**Selecting from crystals that contain sulfur by minimum direct gap**

We search 13 crystals that contain sulfur for a minimum direct gap of 2.86 eV. The tolerance is 0.10 eV. Candidates are calculated one after the other with rev-vdW-DF2 in VASP 6.6.1. The mean nearest-neighbour distance of the candidates, from earlier calculations, is listed below.

```
candidate         mean nearest-neighbour distance (Å)
Pb8Te2Se3S3 (Pm)                               2.9600
Pb2SeS (P4/nmm)                                2.9887
MgPb2S3 (P-3m1)                                2.8127
GeS (P3m1)                                     2.4468
W3MoSe4S4 (Pmm2)                               2.4793
SiS2 (P2_1/c)                                  2.1450
WS3 (P4/ncc)                                   2.2208
Pb2SO (P-4m2)                                  2.6509
WSeS (P-6m2)                                   2.4821
BeS (P-3m1)                                    2.0883
Sn4SeS3 (Imm2)                                 2.6385
SnS2 (P6_3mc)                                  2.5939
SiS2 (Ibam)                                    2.1477
```

This trend holds for crystals that contain sulfur in earlier results: a larger mean nearest-neighbour distance mostly means a smaller minimum direct gap. It guides the next choice.

We start with GeS. It gives 1.42 eV. Below the target, the search moves to a smaller mean nearest-neighbour distance and takes SiS2 (P2_1/c) (2.1450 Å). This gives 3.07 eV. A linear estimate from the last two results points to a mean nearest-neighbour distance near 2.1834 Å. The closest remaining candidate is SiS2 (Ibam) (2.1477 Å). Its result is 2.88 eV. The result is close enough to 2.86 eV, so this is the crystal looked for.